### Step by step: choosing the strain along [100] under uniaxial stress for a wanted band gap in La2ScAlO6 (I4/m)

The task was to find the strain along [100] under uniaxial stress that brought the band gap of La2ScAlO6 (I4/m) to 3.462 eV, within 0.006 eV. Each run was a PBEsol calculation done in SIESTA. We restricted ourselves to -1, 0, +1 and +2 %, because no calculations could be carried out at any other setting.

We started at +2 % and got 3.548 eV. We had started at one end of the range, and the result there was already too high. Because no setting lay further out on that side, the search could only continue in the other direction. The next run used +1 % and returned 3.503 eV.

We drew a straight line through the last two results. It crossed the target at about +0.1 %, so we ran the nearest available setting, 0 %, and got 3.460 eV. That result fell within the tolerance of the target, and we ended the search after three runs.

To review the procedure, the table below shows every run in the order in which it was performed.

| strain (%) | band gap (eV) |
|---|---|
| 2 | 3.548 |
| 1 | 3.503 |
| 0 | 3.460 |